The question is at which share of Al replaced by Ga the lattice parameter a of Al2O3 (R-3c) reaches 4.76 Å, within 0.01 Å. Calculations with revM06 in VASP answer it. Calculations can be performed at 0, 25, 50, 75 and 100 % and at no other setting.

The first run is made at 100 %. It gives 4.99 Å.

The first run used a setting at one end of the range. Its result was too high. Only settings on one side now remain. The next run uses 75 %. It gives 4.93 Å.

The last two results define a straight line. It meets the target near 4 %. The next run is at 0 %, the nearest available setting, and gives 4.74 Å.

The results at 0 % and 75 % enclose the target. So 50 %, which lies between them, is tried next. It gives 4.87 Å.

One result is above the target and one below, at 0 % and 50 %. The next setting, 25 %, lies between them. It gives 4.80 Å.

The settings 0 % and 25 % are neighbours in the range. The target of 4.76 Å lies between their results. Neither result is within the tolerance. The closer one is 0 %, with 4.74 Å. A straight line between the two results reaches the target at about 8 %.

All runs from this protocol are collected in the following table. They appear in the order of execution.

| share replaced (%) | a (Å) |
|---|---|
| 100 | 4.99 |
| 75 | 4.93 |
| 0 | 4.74 |
| 50 | 4.87 |
| 25 | 4.80 |